## Search among films that contain oxygen for a given ionisation energy

The question is which of 10 films that contain oxygen has an ionisation energy of 5.12 eV, within 0.10 eV. The ionisation energy is calculated for one candidate at a time with PBE in VASP.

For each candidate, mean nearest-neighbour distance is already known from earlier calculations and is listed here:

| candidate | crystal structure | film | mean nearest-neighbour distance (Å) |
|---|---|---|---|
| Cu3AuSO(11-20) | R3m | 9.8 Å | 2.01 |
| HfTa2O6(10-10) | P-3m1 | 6.3 Å | 1.99 |
| LiAlO2(11-20) | R-3m | 7.0 Å | 1.88 |
| MgO(11-20) | P6_3/mmc | 7.0 Å | 1.99 |
| ScInCdO4(11-20) | R3m | 8.7 Å | 2.10 |
| KBrO3(11-20) | R3m | 12.1 Å | 1.91 |
| TeO2(001) | P2_12_12_1 | 17.6 Å | 1.89 |
| NbVO5(010) | Cm | 7.5 Å | 1.74 |
| RhAgO2(11-20) | R-3m | 6.2 Å | 2.03 |
| InCu3O2(0001) | R-3m | 9.8 Å | 1.95 |

For films that contain oxygen, earlier results show that a larger mean nearest-neighbour distance mostly goes with a lower ionisation energy. This was used to guide the choice.

The first candidate is MgO(11-20), for which an ionisation energy of 5.32 eV is obtained. This is too high, so a crystal with a larger mean nearest-neighbour distance is taken next: Cu3AuSO(11-20), with a mean nearest-neighbour distance of 2.01 Å. It gives 5.19 eV. This is therefore the crystal that was being looked for, with the target of 5.12 eV met within tolerance.